The question is which of 14 crystals that contain sulfur has a band gap of 2.76 eV, within 0.08 eV. The band gap is calculated with PBEsol+D3 in SIESTA 5.4.2, one candidate at a time. The atomic positions and cell shapes had been optimized beforehand with r2SCAN.

The table below gives the known mean atomic mass of every candidate.

\begin{tabular}{lrr}
\hline
candidate & structure & mean atomic mass (u) \\
\hline
La4SeS3O4 & Cm & 66.2 \\
ZnAg2SnS4 & Ama2 & 66.0 \\
AlGaAg2S4 & I-4 & 55.1 \\
Zn3Hg2SeS4 & R3m & 80.5 \\
Cd8Te3Se4S & P3m1 & 101.9 \\
Cd6TeSe3S2 & Pm & 91.9 \\
Ga2GeS & I-42d & 61.0 \\
Zn2SeS & P3m1 & 60.4 \\
ZnS & P3m1 & 48.7 \\
Cd4TeSe2S & Pm & 95.9 \\
Cd2SeS & P3m1 & 84.0 \\
GaCuS2 & I-42d & 49.3 \\
Al2CdS4 & I-4 & 42.1 \\
Ag4SiGeS6 & P1 & 60.4 \\
\hline
\end{tabular}

The choice was guided by earlier results for crystals that contain sulfur, in which a higher mean atomic mass usually accompanied a smaller band gap.

The initial candidate, La4SeS3O4, has a calculated band gap of 1.09 eV.

Too low a value calls for a lower mean atomic mass, so ZnS, with 48.7 u, follows and gives 2.27 eV.

This is too low, so a crystal with a lower mean atomic mass is taken next: Al2CdS4, with a mean atomic mass of 42.1 u. It gives 2.79 eV.

This crystal is therefore the one that was sought, and the search ended there.